**Strain along [1-100] under uniaxial stress as a means to set the volume per atom of Na2MgCd (P6_3/mmc)**

The question is at which strain along [1-100] under uniaxial stress the volume per atom of Na2MgCd (P6_3/mmc) reaches 26.017 Å³, within 0.010 Å³. Calculations with LDA in the unnamed plane-wave code answer it. The calculations cover only the settings 0, +1.5, +3 and +4.5 %.

A first run is made at 0 %. The result is 25.761 Å³. So far the value is too low. It is known that stretching a crystal usually gives it more volume. The search therefore moves to +1.5 %, which gives 25.879 Å³. A straight line through the last two points crosses the target at about +3.3 %. The run at +3 %, the nearest setting, gives 25.965 Å³. By a linear estimate from the last two runs, the target lies at about +3.9 %. The next run is at +4.5 %, the closest setting. It gives 26.019 Å³. That is within the tolerance, so no further run is needed.